## Reaching a target band gap in Cu2O (Pn-3m) by adjusting the share of O replaced by Se

Which share of O replaced by Se gives Cu2O (Pn-3m) a band gap of 1.192 eV, within 0.010 eV? Calculations with vdW-DF3-opt1, carried out in Quantum ESPRESSO, settle this. The accessible settings are limited to 0, 25, 50, 75 and 100 %.

The initial run is made at 100 % and gives 1.694 eV.

The opening run, at an outermost setting, returned a value above the target. All remaining candidates lie on one side of it. The search continues with 50 %, which gives 1.166 eV.

Since the target falls between the values at 50 % and 100 %, the next setting is 75 %. The result is 1.236 eV.

Between 50 % and 75 % there is no further setting to try. The target of 1.192 eV lies between their results, yet both miss the tolerance. The nearer result, 1.166 eV, belongs to 50 %. A linear estimate puts the crossing at about 59 %.